### Choosing the biaxial strain in the (0001) plane for a target mean nearest-neighbour distance in GeSnTe2 (R-3m)

We want to know at what biaxial strain in the (0001) plane the mean nearest-neighbour distance of GeSnTe2 (R-3m) comes to 3.0609 Å, give or take 0.0020 Å. To find out, we run r2SCAN in VASP. Runs can only be done at the following settings: -0.8, 0, +0.8 and +1.6 %.

The first run, at 0 %, gives 3.0516 Å. A value that is too low has to be corrected, and because stretching a crystal usually moves its atoms apart, the correction means going to +0.8 %. That run gives 3.0623 Å. That falls within the tolerance, so the search is finished. Between the runs, an interpolation puts exactly 3.0609 Å at roughly +0.695 %.